# Minimum direct gap across crystals of space group Pm: looking for a match

Goal: among 15 crystals of space group Pm, one with a minimum direct gap of 0.4 eV, within 0.1 eV. I run LDA in Quantum ESPRESSO on the candidates one after the other. Geometries: relaxed earlier with r2SCAN, then kept fixed for these calculations.

The table below gives the mean atomic mass of each candidate, which I already had.

| candidate | mean atomic mass (u) |
|---|---|
| Ca4ClF7 | 27.4 |
| Si2GeSnO8 | 31.3 |
| AlIn3N4 | 53.4 |
| HfGe2N4 | 54.3 |
| Si3Sn3N8 | 39.5 |
| SiGe2Sn3N8 | 45.8 |
| La3YO6 | 60.2 |
| ZrWO5 | 50.7 |
| Si5GeN8 | 23.2 |
| Ge2SiN4 | 32.8 |
| AlIn2BN4 | 40.4 |
| ZnAl2SnN4 | 36.8 |
| ZnCd2HgS4 | 77.4 |
| AlGa4In3N8 | 47.6 |
| AlGa4In3P8 | 56.1 |

For crystals of space group Pm, earlier results suggest that when the mean atomic mass is higher, the minimum direct gap is mostly smaller. That guides my next pick.

Starting with Si2GeSnO8, I get a minimum direct gap of 2.4 eV. The result is above the target, so I picked AlGa4In3N8, with a higher mean atomic mass of 47.6 u. Result: 0.8 eV. The last two results point, along a straight line, to a mean atomic mass near 51.7 u. I ran ZrWO5, whose mean atomic mass is 50.7 u, and got 1.0 eV. Against the rule of thumb, ZrWO5 took the result further from the target, which shows the mean atomic mass is not all that matters. To bring the value down I chose AlGa4In3P8, whose mean atomic mass of 56.1 u is higher. Its result is 0.7 eV. By a straight line through the last two points, the target lies at a mean atomic mass of about 61.5 u. Of the candidates left, La3YO6 is closest with 60.2 u. It gives 3.9 eV. The result for La3YO6 moved away from the target, against the rule of thumb, so the mean atomic mass is not all that counts. To bring the value down I chose ZnCd2HgS4, whose mean atomic mass of 77.4 u is higher. Its result is 0.5 eV. Close enough to 0.4 eV. This is the one.